Here it is shown how the strain along [100] under uniaxial stress can be found at which the mean nearest-neighbour distance of GaIn2Sb2As (Pmn2_1) equals 2.6092 Å to within 0.0005 Å. Each run is a calculation with PBEsol in VASP. Runs are restricted to a fixed set of settings, namely -1.2, 0, +1.2 and +2.4 %.

A value of 2.6129 Å is found in the first run, which is made at 0 %. A value that is too high has been obtained. As stretching a crystal usually moves its atoms apart, the next run is made at -1.2 %. This run yields 2.6094 Å. This is within the tolerance, so the search is complete.